You wanted to know which of the 10 crystals of four elements has a shear modulus of 17.11 GPa, within 3.00 GPa. Since the shear modulus has to be calculated for one candidate at a time, I ran them one after another with PET-OMat-S in UPET 0.3.1. For each candidate, the mean nearest-neighbour distance is known from earlier calculations. Here they are:

```
candidate    structure  mean nearest-neighbour distance (Å)
MgZnCd2Se4          Cm                                2.566
Mn3In2Co6Sb      P-3m1                                2.561
TiTaAl2Co4      P4/mmm                                2.513
Mn4FeRh7Si4      P-43m                                2.542
MnFe2Ni7Pd2       P4mm                                2.520
Ni3Pd2RuSi3       Amm2                                2.345
VMoSn2O8          Imm2                                2.011
CrW2MoC4            Cm                                2.149
ZrTiNi8As4        Cmmm                                2.400
Li3TaTe2Se2       Cmm2                                2.545
```

The choice was guided by earlier results for crystals of four elements, where those with a larger mean nearest-neighbour distance mostly have a lower shear modulus. The first candidate was TiTaAl2Co4, with a shear modulus of 68.19 GPa. Since the result was above the target, I moved to MgZnCd2Se4, with a larger mean nearest-neighbour distance of 2.566 Å, and got 17.91 GPa. That makes this crystal the one being looked for, and the search stops here.